# Dependence of the Fermi velocity of Li (hcp) on biaxial strain in the (11-20) plane

The biaxial strain in the (11-20) plane is varied until the calculated Fermi velocity of Li (hcp) comes within 0.01 ×10⁵ m/s of 8.09 ×10⁵ m/s. All runs use optB88-vdW in SIESTA. Calculations can be carried out only at the following settings: 0, +1.2, +2.4 and +3.6 %.

Starting at 0 %, the calculation gives 7.95 ×10⁵ m/s. The value from the first run was too low, and that run already used an extreme setting. So the search can only go one way. +1.2 % comes next and gives 7.98 ×10⁵ m/s. The change was in the right direction but insufficient. Continuing to +2.4 % gives 8.02 ×10⁵ m/s. The straight line through the two most recent points crosses the target at about +4.5 %. A run at +3.6 %, the nearest available setting, gives 8.09 ×10⁵ m/s. This satisfies the tolerance. In total the search comprised four runs.